# Selection of a crystal by volume per atom from crystals of three elements

The aim is to find which of 9 crystals of three elements has a volume per atom of 15.687 Å³, within 0.700 Å³. The volume per atom is calculated with r2SCAN in VASP 6.6.1, one candidate at a time.

The mean atomic mass of each candidate is already known:

```
candidate  structure  mean atomic mass (u)
NiCuSe2         P3m1                    70
Hg5SeS4        I-4m2                   121
KInF4          I-4m2                    38
H4NF          P6_3mc                     6
CaTiO3           R-3                    27
LiAsSe2       P4/mmm                    60
LiInTe2          R3m                    94
CaBe2Ge2      P4/nmm                    41
CrHO2         Pmn2_1                    21
```

In crystals of three elements, earlier results link a higher mean atomic mass mostly to a larger volume per atom. This trend guides which candidate comes next.

NiCuSe2 comes first and gives 18.328 Å³. This is too high, so a crystal with a lower mean atomic mass is next: LiAsSe2, at 60 u. It gives 19.640 Å³. LiAsSe2 takes the result further from the target, contrary to expectation from its mean atomic mass. Other factors matter, and the search continues. To lower the result, CaBe2Ge2 is chosen for its lower mean atomic mass of 41 u. It gives 15.849 Å³. The result is within tolerance, and the search ends with this crystal after three runs.